Calculations in UPET 0.3.1 with PET-MAD-S 1.6 give the longitudinal speed of sound of one candidate at a time. The search covers 8 crystals of space group P6_3/m. The target is 4.3 km/s, within 0.1 km/s. The mean atomic mass of each candidate is already known:

| candidate | mean atomic mass (u) |
|---|---|
| Si3As3N | 46 |
| Nb3S4 | 58 |
| Ti4Al3 | 39 |
| BaMo3Te3 | 115 |
| Ti3S4 | 39 |
| Nb3Te4 | 113 |
| Nb3Se4 | 85 |
| Hf3Ru2 | 148 |

Earlier results for crystals of space group P6_3/m show a trend. Those with a higher mean atomic mass mostly have a lower longitudinal speed of sound. This guides the choice.

Candidate one is Si3As3N. Its calculated longitudinal speed of sound is 5.9 km/s. Above target, so the search turns to a higher mean atomic mass. Nb3Se4 has 85 u and gives 4.6 km/s. That is too high. So a crystal with a higher mean atomic mass comes next: BaMo3Te3, whose mean atomic mass is 115 u. It gives 3.3 km/s. That is too low. So a crystal with a lower mean atomic mass comes next: Nb3Te4, whose mean atomic mass is 113 u. It gives 3.7 km/s. After four runs, no match has turned up. The guiding rule, together with these results, places the wanted mean atomic mass between 85 u and 113 u. No candidate left to try lies inside that window. Of all the crystals computed, Nb3Se4 came nearest, with 4.6 km/s.